Screening crystals that contain nitrogen for a target minimum direct gap

Target: a minimum direct gap of 2.716 eV, within 0.200 eV, among 15 crystals that contain nitrogen. Candidates are computed in turn with PBE in Quantum ESPRESSO 7.5. The geometries used here were relaxed with PBEsol beforehand. The mean atomic mass of each candidate is already known:

| candidate | structure | mean atomic mass (u) |
|---|---|---|
| HfGe5N8 | I-4 | 47 |
| AlB4N5 | R3m | 14 |
| MgSiN2 | Pna2_1 | 20 |
| Sn3N4 | P6_3/m | 59 |
| Sc2Al2GaInN6 | C2 | 34 |
| ScInC3N6 | R3c | 25 |
| Y2GaBN4 | P3m1 | 39 |
| AlB2N3 | I-4m2 | 15 |
| Y2Sc2GaInN6 | C2 | 45 |
| B3AsN2 | I-4m2 | 23 |
| AlGaInN3 | Cm | 42 |
| Li2SnN2 | P-3m1 | 32 |
| GaNO4 | I-4 | 25 |
| Sc3AlIn2N6 | Cm | 40 |
| AlNO4 | I-4 | 17 |

The choice is guided by earlier results for crystals that contain nitrogen: a higher mean atomic mass has mostly come with a smaller minimum direct gap.

Starting with Li2SnN2, the calculated minimum direct gap is 2.297 eV. The result is too low. Next comes ScInC3N6, whose mean atomic mass is lower (25 u). It gives 2.761 eV. The result meets the target of 2.716 eV, which ends the search with this crystal.